Among 11 crystals of space group R3m, one with an elastic constant C33 of 53.09 GPa, within 10.00 GPa, is sought. The elastic constant C33 is calculated for one candidate at a time at the PET-OMAD-S level with UPET 0.3.1. Below, the candidates are given with the mean nearest-neighbour distance known from earlier calculations.

```
candidate    mean nearest-neighbour distance (Å)
Bi4Sb3As                                    2.91
Y2ScGaN4                                    2.29
Ti2Mo2CN3                                   2.10
Ga2In2AsN3                                  2.06
Li4HgRh2Si                                  2.47
Ga6InSb7                                    2.66
Zn3BeCd3Se7                                 2.44
MgHg4S5                                     2.51
HgSiSb2                                     2.63
Li4CdPdPb2                                  2.77
Cd7SeS6                                     2.53
```

Earlier results for crystals of space group R3m show that a larger mean nearest-neighbour distance mostly goes with a lower elastic constant C33, and this trend is used to guide the choice of candidates.

A value of 214.70 GPa is obtained for Ga2In2AsN3, the first candidate. A larger mean nearest-neighbour distance is sought next because the value is too high, and Zn3BeCd3Se7, with a mean nearest-neighbour distance of 2.44 Å, gives 111.72 GPa. From a straight line through the two most recent results, a mean nearest-neighbour distance of about 2.66 Å is expected to meet the target. Ga6InSb7 (2.66 Å) comes closest among those left and gives 91.30 GPa. As the result is too high, Li4CdPdPb2 is calculated next, its mean nearest-neighbour distance of 2.77 Å being larger. It yields 94.25 GPa. Against the rule of thumb, Li4CdPdPb2 gives a value further from the target. The mean nearest-neighbour distance is therefore not the only relevant factor, and further candidates are examined. A larger mean nearest-neighbour distance is sought next because the value is too high, and Bi4Sb3As, with a mean nearest-neighbour distance of 2.91 Å, gives 48.52 GPa. With this value, the target of 53.09 GPa is reached, and this crystal was taken as the answer after five runs.